Using PBE in GPAW, we calculate the band gap of 16 crystals of space group Cm one by one until one reaches 1.634 eV within 0.070 eV. The structures used here had been relaxed with LDA.

The mean atomic mass of each candidate is already known:

| candidate | mean atomic mass (u) |
|---|---|
| Al2GaInS6 | 43 |
| AlIn5Sb5P | 103 |
| Ge9Sn | 77 |
| GaInCd3SnO8 | 55 |
| Cs2Zn2Sb2SeS5 | 73 |
| Cs2Hg2Sb2SeS5 | 96 |
| Co2NiCu | 60 |
| Hg4TeSe3 | 146 |
| Ga5SbTe5Se4 | 95 |
| GaAlSb2 | 85 |
| Zn5CdSe3S3 | 64 |
| Cd4TeSe3 | 102 |
| Mg2Zn3O5 | 32 |
| In2Cd3GeO8 | 55 |
| Cr2CuAgSe4 | 74 |
| Cs2Cd2Sb2SeS5 | 81 |

For crystals of space group Cm, earlier results link a higher mean atomic mass mostly to a smaller band gap. The next candidate is chosen accordingly. Starting with Cs2Hg2Sb2SeS5, we obtain a band gap of 1.172 eV. The result is below the target, so the next candidate has a lower mean atomic mass. Ge9Sn, at 77 u, gives 0.000 eV. The result for Ge9Sn moved away from the target, against the rule of thumb, so mean atomic mass is not all that counts. The search continues. Since the value is too low, we pick Mg2Zn3O5, whose mean atomic mass is lower at 32 u. The result is 1.681 eV. With the target, 1.634 eV, met, this is the crystal sought. The search ends after three runs.